The question addressed is which of 14 crystals of four elements has a volume per atom of 29.0 Å³, within 0.6 Å³. The volume per atom is calculated one candidate at a time with PET-OMAD-S in UPET.

Known values of the mean atomic mass are available for every candidate, as listed here.

\begin{tabular}{lr}
\hline
candidate & mean atomic mass (u) \\
\hline
GaInSbN (Pmc2\_1) & 80.1 \\
Ti3NbSi2C2 (Pmm2) & 39.6 \\
K2TaVO6 (Fm-3m) & 40.6 \\
Si5Ge4Sn3C4 (P3m1) & 52.2 \\
Cs2Tl2BrCl5 (I4mm) & 93.2 \\
YPbPS (P4/mmm) & 89.8 \\
Ga2In4Sb3As3 (P-4m2) & 99.1 \\
K2LaCuCl6 (Fm-3m) & 49.3 \\
AlGa3As3P (Cm) & 61.5 \\
ScAgSeS (R3m) & 66.0 \\
AlB2SbAs2 (P3m1) & 53.4 \\
CdPtTeSe (P4/mmm) & 128.5 \\
MgGa2SiAs4 (I-4) & 61.4 \\
CuAg2SbSe4 (Pmm2) & 89.6 \\
\hline
\end{tabular}

Earlier results for crystals of four elements show that those with a higher mean atomic mass mostly have a larger volume per atom. This trend is used to guide the choice of candidates. A first calculation was made for AlB2SbAs2, giving 18.1 Å³. The value is too low. The search moves to a higher mean atomic mass. For Ga2In4Sb3As3, with 99.1 u, the result is 29.4 Å³. This crystal is therefore taken to be the one sought, and the search is concluded after two runs.